At which biaxial strain in the (0001) plane does the volume per atom of SiGeO4 (P6_3) come to 16.88 Å³, within 0.02 Å³? Calculations with PBE in VASP answer this. Only the settings -1.5, -1, -0.5 and 0 % are available for this search.

A first run at 0 % returns 17.03 Å³.

The current value is too high. It is known that stretching a crystal usually gives it more volume. This points the search to -0.5 %, and the run there gives 16.88 Å³. The value falls within the tolerance of the target, which ends the search.